Which thickness of a film with (001) faces puts the minimum direct gap of ScN (rock salt) at 1.58 eV, within 0.02 eV? Calculations with PBE0 in the unnamed plane-wave code settle it. The structures were relaxed with PBE beforehand. Runs are only available at 6.8, 11.3, 15.8 and 20.3 Å.

A first run at 15.8 Å gives 1.65 eV.

Too high, but one run can't show which way to move. A second run at 11.3 Å: 1.73 eV.

Wrong direction, so next is 20.3 Å on the other side: 1.59 eV.

That is within the tolerance, so the search stops here.